A search of crystals that contain copper for a chosen formation energy

Which of 9 crystals that contain copper comes to a formation energy of -1.602 eV/atom, give or take 0.070 eV/atom? To find out, PBEsol calculations in Quantum ESPRESSO 7.5 are run for one candidate at a time.

The candidates are listed below together with their known mean atomic mass.

```
candidate          mean atomic mass (u)
ScGaCu2O4 (P-3m1)                 38.22
Ti2CuIr (P4/mmm)                  87.88
Cu6I3Br2F (P31m)                  78.40
AlCuAg (P3m1)                     66.13
NiCuSn (P3m1)                     80.32
Al3Ni4Cu (P4/mmm)                 47.41
AlIn2Cu3O6 (C2/m)                 45.27
CuS (Cccm)                        47.80
FeCoCu (P3m1)                     59.44
```

Within crystals that contain copper, previous results suggest that a higher mean atomic mass usually comes with a higher formation energy, so the mean atomic mass serves as a guide.

1. First to be calculated is CuS, which comes out at -0.164 eV/atom.
2. Since the result lies above the target, the next candidate should have a lower mean atomic mass. The crystal ScGaCu2O4, with 38.22 u, gives -1.882 eV/atom.
3. By a linear estimate from the last two results, the target corresponds to a mean atomic mass near 39.78 u. The closest remaining candidate is AlIn2Cu3O6 (45.27 u), which yields -1.448 eV/atom.

After three runs, the closest result remains that of AlIn2Cu3O6, at -1.448 eV/atom. The search rule and the values obtained so far indicate that the wanted crystal has a mean atomic mass between 38.22 u and 45.27 u, and as no untried candidate lies in that range, the search ends without a match.